Target: a formation energy of -1.514 eV/atom, within 0.050 eV/atom, among 10 crystals that contain lithium. Each candidate is calculated in turn using PBE+D3(BJ) in the unnamed plane-wave code.

The mean nearest-neighbour distance of each candidate, from earlier calculations, is listed below.

```
candidate     structure  mean nearest-neighbour distance (Å)
LiAsBr4            C2/m                                2.658
LiAsO2             P3m1                                1.930
LiPO2              P3m1                                1.812
Li3AgAuF5          Imm2                                2.032
LiInBr4            P3m1                                2.762
Li2TaNbP2Cl2      P-6m2                                2.470
LiAlTe2            Amm2                                2.707
LiAsF4             C2/m                                2.058
LiSbO2             P3m1                                2.096
LiBiO2            P-6m2                                2.279
```

Earlier results suggest that, within crystals that contain lithium, the formation energy is mostly higher where the mean nearest-neighbour distance is larger. This informs the next choice. Starting with LiAsO2, the calculated formation energy is -1.407 eV/atom. Too high, so the search moves to a smaller mean nearest-neighbour distance and takes LiPO2, with 1.812 Å. The result is -1.510 eV/atom. The search ends with this crystal, which meets the target after two runs.